**Screening of crystals of space group Pmc2_1 by formation energy**

Among 11 crystals of space group Pmc2_1, a crystal with a formation energy of -2.5325 eV/atom, to within 0.0900 eV/atom, was sought. Candidates were calculated one after another with rev-vdW-DF2, using VASP.

The table below gives the mean nearest-neighbour distance of every candidate, as known from previous calculations.

| candidate | mean nearest-neighbour distance (Å) |
|---|---|
| MoCl2O2 | 1.9639 |
| ZrWO5 | 1.8675 |
| CoNiSi2 | 2.2687 |
| GePbS2 | 2.5100 |
| WSnO5 | 1.8683 |
| Pb2TeSe | 3.0546 |
| NiIrSi2 | 2.3385 |
| GeSnSe2 | 2.6362 |
| TiWO5 | 1.8035 |
| WMoTe3S | 2.5746 |
| Sn2PI | 2.7342 |

Earlier work on crystals of space group Pmc2_1 had shown a general tendency for a larger mean nearest-neighbour distance to accompany a higher formation energy, and the search followed this tendency.

1. For Sn2PI, the first candidate, the calculated formation energy was -0.1413 eV/atom.
2. Being too high, the result led to the choice of TiWO5, a crystal with a smaller mean nearest-neighbour distance of 1.8035 Å, which yielded -2.4932 eV/atom.

This result identified the crystal that had been sought, after two runs.